## Determination of the uniaxial strain along z at which K3Sb (P6_3/mmc) attains a prescribed energy above the undeformed crystal

This problem asks for the uniaxial strain along z that brings the energy above the undeformed crystal of K3Sb (P6_3/mmc) to 1.0 meV/atom, within 0.2 meV/atom. Each run is a PBEsol calculation in the unnamed code. Calculations can be carried out only at the following settings: -3, -2.25, -1.5 and -0.75 %.

At -3 %, the first calculation yields 3.7 meV/atom. The current value is too high. It is known that the energy rises as the crystal is deformed further, so the search continues with -1.5 %, which yields 0.9 meV/atom. The target is thus met within the tolerance, and the search concludes after two runs.